### Crystals that contain caesium with a chosen maximum zone-centre phonon frequency without LO shift

We search 11 crystals that contain caesium for a maximum zone-centre phonon frequency without LO shift of 299.87 cm⁻¹, within 8.00 cm⁻¹. The calculations use optB88-vdW in CP2K 2026.2. One candidate is done at a time.

Candidates and their known mean atomic mass:

\begin{tabular}{lrr}
\hline
candidate & structure & mean atomic mass (u) \\
\hline
Cs2ScAgCl6 & Fm-3m & 63.13 \\
Cs2PdBr3Cl & Amm2 & 92.49 \\
CsBiS2 & R-3m & 101.50 \\
Cs2InAgBr6 & Fm-3m & 96.79 \\
CsRbICl & P4mm & 95.18 \\
CsRbIBr & P4/mmm & 106.30 \\
Cs2InAgCl6 & Fm-3m & 70.12 \\
Cs2AgBiCl6 & Fm-3m & 79.54 \\
Cs2AlAgCl6 & Fm-3m & 61.34 \\
CsSnI2Br & Pmmm & 117.06 \\
CsKHCl & P4mm & 52.12 \\
\hline
\end{tabular}

For crystals that contain caesium, a higher mean atomic mass mostly goes with a lower maximum zone-centre phonon frequency without LO shift. We use this to pick the next candidate.

1. CsRbIBr is calculated first. It gives 94.03 cm⁻¹.
2. The last result is too low. So a crystal with a lower mean atomic mass is next: Cs2AgBiCl6, with 79.54 u. It gives 269.49 cm⁻¹.
3. By a linear estimate the target lies at a mean atomic mass near 74.91 u. Among those left, Cs2InAgCl6 is closest (70.12 u). Its result: 273.41 cm⁻¹.
4. The result is below the target. So the next pick is Cs2ScAgCl6, with a lower mean atomic mass of 63.13 u. It gives 299.90 cm⁻¹.

That is close enough to 299.87 cm⁻¹. This crystal is the answer.